Question: at which strain along [001] under uniaxial stress does the mean nearest-neighbour distance of GeO2 (rutile) reach 1.8753 Å, within 0.0010 Å? Answered with PET-OMAD-S calculations in UPET. Runs are limited to -3, -2, -1 and 0 %.

The first run, at 0 %, gives 1.8835 Å. Current value: too high. It is known that stretching a crystal usually moves its atoms apart. This points to −1 % as the next setting, and it gives 1.8749 Å. That is near enough to 1.8753 Å, so the search ends after two runs.